Searching among crystals of space group P6_3/mmc that contain oxygen for a given band gap

Among 10 crystals of space group P6_3/mmc that contain oxygen, we seek one whose band gap is 0.6 eV, to within 0.1 eV. Each candidate is calculated in turn with r2SCAN+rVV10, using VASP. All structures entered the calculations in the form obtained from an earlier relaxation with PBEsol.

Each candidate's mean atomic mass is known already, and the table below lists it.

| candidate | mean atomic mass (u) |
|---|---|
| AlInO3 | 37.96 |
| ScGaO3 | 32.54 |
| GaCuO2 | 41.32 |
| InCuO2 | 52.59 |
| LaScO3 | 46.37 |
| NiAgO2 | 49.64 |
| ScInO3 | 41.55 |
| GaInO3 | 46.51 |
| CoAgO2 | 49.70 |
| Mg4Ga2O7 | 26.82 |

Among crystals of space group P6_3/mmc that contain oxygen, a higher mean atomic mass has mostly gone together with a smaller band gap in earlier results. We use this tendency to choose among the candidates.

The first calculation, for AlInO3, yields a band gap of 3.0 eV.

Since the value is too high, the next candidate should have a higher mean atomic mass. We choose InCuO2 (52.59 u), which gives 0.7 eV.

The result matches the target of 0.6 eV within the tolerance, so this is the crystal we were looking for.